The aim is to find the biaxial strain in the (100) plane at which CsP2H5O8 (P-1) has a volume per atom of 11.99 Å³, to within 0.03 Å³. Calculations use PBEsol in VASP 6.6.1. Calculations can be done at -1.5, 0, +1.5 and +3 % only.

A first calculation at 0 % yields 12.19 Å³.

The value so far is too high. Since stretching a crystal usually gives it more volume, the next setting is -1.5 %. It gives 11.99 Å³. The result meets the target of 11.99 Å³ within the tolerance. The search ends after two runs.